Let me now determine at which thickness of a film with (11-20) faces the mean nearest-neighbour distance of GaAlN2 (P3m1) equals 1.8557 Å to within 0.0010 Å. I calculate it with r2SCAN, running the unnamed code. Keep in mind that the only settings I am able to compute are 4.8, 6.3, 7.9 and 9.5 Å.

The first run, at 9.5 Å, gives 1.8594 Å. My first run used a setting at one end of the range, and the value came out too high. That leaves settings on one side only, so I try 6.3 Å next, which gives 1.8370 Å.

The target lies between the results at 6.3 Å and 9.5 Å, so I try 7.9 Å, which lies between the two. It gives 1.8554 Å. That meets the target 1.8557 Å within the tolerance, and I stop.